We look for a maximum zone-centre phonon frequency without LO shift of 259.4 cm⁻¹, within 20.0 cm⁻¹, among 9 crystals of space group P-3m1. Each candidate is calculated separately. The method is PET-MAD-S 1.6, the program UPET. The table shows the mean nearest-neighbour distance for each candidate. These values come from earlier calculations.

| candidate | mean nearest-neighbour distance (Å) |
|---|---|
| Ge2SnTe2Se | 2.959 |
| InAuSn2 | 2.884 |
| Ti3Mo3C2N4 | 2.172 |
| GeSn2S3 | 2.825 |
| P3Se2S | 2.605 |
| ZnPb2Se3 | 2.896 |
| Cd3P2 | 2.678 |
| CaZn2As2 | 2.613 |
| Li2AgHF2 | 2.094 |

We choose the next candidate with a rule from earlier results. For crystals of space group P-3m1, the maximum zone-centre phonon frequency without LO shift is mostly lower when the mean nearest-neighbour distance is larger. First we calculate Li2AgHF2. Its maximum zone-centre phonon frequency without LO shift is 1009.5 cm⁻¹. The result is too high. A crystal with a larger mean nearest-neighbour distance should help. We choose InAuSn2, at 2.884 Å, and get 137.9 cm⁻¹. Linear estimate puts the mean nearest-neighbour distance at about 2.774 Å, so GeSn2S3 (2.825 Å) is next. It gives 233.0 cm⁻¹. The value is below the target. Next comes Cd3P2, whose mean nearest-neighbour distance is smaller at 2.678 Å. The result is 246.7 cm⁻¹. This crystal meets the target of 259.4 cm⁻¹. The search ends after four runs.